We look for the share of Cu replaced by Ag that brings the shear modulus of CuSbS2 (Pnma) to 21.6 GPa (tolerance 0.5 GPa), calculating with PET-MAD-S 1.6 in UPET. Only the settings 25, 50, 75 and 100 % are available for runs.

The first run, at 75 %, gives 12.6 GPa. The result lies below the target. To find the direction, a second run at 100 % follows, giving 10.6 GPa.

This step increased the distance to the target, so we try 25 % instead and get 21.3 GPa. That is close enough to the target of 21.6 GPa, and no further runs are needed.